Take Al2GaInO6 (Cm). We change its biaxial strain in the (010) plane until the density is 4.787 g/cm³, within 0.020 g/cm³. The calculations are PBEsol, done in VASP 6.6.1. The catch is that runs exist for 0, +1.5, +3 and +4.5 % and for nothing in between.

At +1.5 %, the first run gives 5.018 g/cm³. The value came out too high. What we know is that stretching a crystal usually lowers its density. So +3 % is the sensible next step. It gives 4.909 g/cm³. The last two runs define a straight line. That line reaches the target around +4.7 %. So we go to +4.5 %, which gives 4.800 g/cm³. This meets the target 4.787 g/cm³ within the tolerance. No more runs are needed.